### Searching among crystals of two elements for a chosen minimum direct gap

The task is to find, among 14 crystals of two elements, a crystal with a minimum direct gap of 1.15 eV, within 0.20 eV. We calculate the minimum direct gap for one candidate after another, with LDA in FLEUR MaX-R8.1. All structures had first been relaxed with r2SCAN, and the calculations were then done on those structures. The following table shows the mean atomic mass for all candidates, taken as known.

| candidate | mean atomic mass (u) |
|---|---|
| SiO2 (Pa-3) | 20 |
| InO (I4/mmm) | 65 |
| InP (zinc blende) | 73 |
| CuCl (wurtzite) | 49 |
| MgO (CsCl type) | 20 |
| MgO (rock salt) | 20 |
| SiC (zinc blende) | 20 |
| SiGe (P-6m2) | 50 |
| Li3Sb (Fm-3m) | 36 |
| MgH2 (Pbcn) | 9 |
| HfO2 (fluorite) | 70 |
| Sr2Si (antifluorite) | 68 |
| BaO2 (I4/mmm) | 56 |
| SnO2 (Fd-3m) | 50 |

For crystals of two elements, earlier results suggest a simple trend: the mean atomic mass and the minimum direct gap tend to move in opposite directions, so a higher mean atomic mass mostly means a smaller minimum direct gap. We let this trend guide the search.

1. We begin with InP, which gives 0.36 eV.
2. We are below the target, and a crystal with a lower mean atomic mass comes next: InO, at 65 u. Its result is 0.41 eV.
3. That lies below the target, so we look for a lower mean atomic mass. The choice is BaO2, whose mean atomic mass is 56 u, and the result is 2.05 eV.

At this point the search has found no crystal that fits. The wanted mean atomic mass should lie between 56 u and 65 u, as the results and the guiding rule indicate, and no candidate left to try lies in that range. Across three runs, the closest value was 0.41 eV, for InO.